### Crystals of space group P-4m2: identification of a crystal with a specified mean nearest-neighbour distance

Which of 12 crystals of space group P-4m2 has a mean nearest-neighbour distance of 2.778 Å, within 0.020 Å? The mean nearest-neighbour distance is calculated with PET-MAD-S 1.6+D3(BJ) in UPET, one candidate at a time. Already available for all candidates is the mean atomic mass:

| candidate | mean atomic mass (u) |
|---|---|
| HgZnTe2 | 130.3 |
| Ga2SbAs | 84.0 |
| In2SbAs | 106.6 |
| In4SbAsP2 | 89.7 |
| Ba2Zr2N3F3 | 55.6 |
| HgIF | 115.5 |
| In3AuP2Te2 | 107.3 |
| Ba2Hf2N3F3 | 73.1 |
| Sc2AlInN4 | 36.0 |
| Al2SbAs | 62.7 |
| ZnPbTe2 | 131.9 |
| Ga2AsP | 61.3 |

Previous results show that, for crystals of space group P-4m2, the mean atomic masses and mean nearest-neighbour distances mostly rise together: a higher mean atomic mass goes with a larger mean nearest-neighbour distance. The choice was made accordingly.

The search begins with Ga2SbAs, which gives 2.516 Å.

The value falls short of the target. A higher mean atomic mass is chosen, that of HgIF (115.5 u), giving 2.516 Å.

Below target, hence a candidate with a higher mean atomic mass: ZnPbTe2 (mean atomic mass 131.9 u) gives 2.785 Å.

With this result the search ends, since this crystal is the one being looked for.